We searched 11 films with (10-10) faces for a surface energy of 3.2 J/m² within 0.1 J/m², calculating one candidate at a time with LDA in CP2K 2026.2.

Below are the mean nearest-neighbour distances of the candidates, as found in earlier calculations.

```
candidate       crystal structure    film  mean nearest-neighbour distance (Å)
RbC8(10-10)                P6/mmm   8.6 Å                               1.5828
NiSb(10-10)             NiAs type  13.6 Å                               2.5060
ZnSe(10-10)              wurtzite  10.3 Å                               2.3723
Al2Ni(10-10)                P-3m1  12.0 Å                               2.3641
AlP(10-10)               wurtzite   6.7 Å                               2.2851
AlN(10-10)               wurtzite  13.5 Å                               1.8303
VMoN2(10-10)                P-3m1   7.2 Å                               2.0013
CdS(10-10)              NiAs type   6.6 Å                               2.6459
Na3Bi(10-10)             P6_3/mmc  14.0 Å                               2.9853
Cs2ZrF6(10-10)              P-3m1  10.7 Å                               2.2023
NiCuSb2(10-10)              P-3m1   7.0 Å                               2.4817
```

For films with (10-10) faces, earlier results mostly pair a larger mean nearest-neighbour distance with a lower surface energy, and this guides the search.

We start with Al2Ni(10-10), which gives 1.4 J/m². Too low. Next is RbC8(10-10), with the smaller mean nearest-neighbour distance of 1.5828 Å, giving 3.2 J/m². That matches 3.2 J/m² within tolerance, and this crystal is the one looked for, found after two runs.